# Tuning the band gap of TaVSb2O10 (Amm2) by biaxial strain in the (010) plane

For TaVSb2O10 (Amm2), the biaxial strain in the (010) plane that gives a band gap of 1.07 eV, within 0.01 eV, is sought with PBEsol calculations in SIESTA. Runs can be made at 0, +0.75, +1.5 and +2.25 % and at no other settings.

The first run, at +2.25 %, gives 0.85 eV.
The first run sat at the edge of the settings and fell short. Only one side is left to try. +1.5 % comes next and yields 0.98 eV.
On a straight line through the last two points, the target lies at about +0.98 %. A run at the nearest setting, +0.75 %, gives 1.07 eV.
This is within tolerance of the target, 1.07 eV, and the search ends after three runs.